TiSiO4 (P6_3mc): matching a target minimum direct gap by varying the biaxial strain in the (0001) plane

We searched for the biaxial strain in the (0001) plane that gave TiSiO4 (P6_3mc) a minimum direct gap of 4.134 eV, within 0.004 eV. The calculations used PBEsol in GPAW 26.7.0. The available settings were -0.5, 0, +0.5 and +1 %. No others could be used.

The first run was at +0.5 %. It gave 4.077 eV. That was too low. One run did not show which way to go, so we tried +1 %. It gave 4.046 eV. A straight line through the last two runs reached the target at about −0.42 %. The nearest available setting was −0.5 %. It gave 4.132 eV. The result was close enough to the target of 4.134 eV. The search ended after three runs.